Finding the strain along [001] under uniaxial stress that gives Th2CeO6 (Immm) a chosen density

Task: find the strain along [001] under uniaxial stress that brings the density of Th2CeO6 (Immm) to 9.121 g/cm³. The result may deviate by 0.005 g/cm³. We compute with r2SCAN+D4 in the unnamed code. We can run the calculation at -1.6, -0.8, 0, +0.8 and +1.6 %, and at no other setting.

The search begins at +1.6 %. This gives 9.072 g/cm³. The value so far is too low. We know that stretching a crystal usually lowers its density. The next setting is therefore 0 %. It gives 9.124 g/cm³. That lies within the tolerance. The search took two runs.